Finding the right biaxial strain in its plane for a target minimum direct gap in In2SeS (single layer)

Using PBEsol in GPAW 26.7.0, I looked for the biaxial strain in its plane at which the minimum direct gap of In2SeS (single layer) equals 1.66 eV to within 0.02 eV. I could only run the calculations at -1.2, 0, +1.2 and +2.4 %, so the answer has to come from those settings.

My first run, at 0 %, gives 1.88 eV. Since the value is too high and one run cannot show the direction, I added a run at +1.2 %. It gives 1.67 eV. This is within the tolerance, so the search is over.